### Which biaxial strain in the (001) plane gives ZrCd2 (I4/mmm) the density we want

Here's the question. At what biaxial strain in the (001) plane does the density of ZrCd2 (I4/mmm) reach 8.44 g/cm³, within 0.02 g/cm³? We answer it with PBEsol calculations in VASP 6.6.1. We can't pick any setting we like. We can run at -3, -1.5, 0, +1.5 and +3 %, and only there.

First run: 0 %. Result: 8.55 g/cm³. Our value is too high. Because stretching a crystal usually lowers its density, the next step is +1.5 %. It gives 8.45 g/cm³. This one is within the tolerance. So we are finished. It took two runs.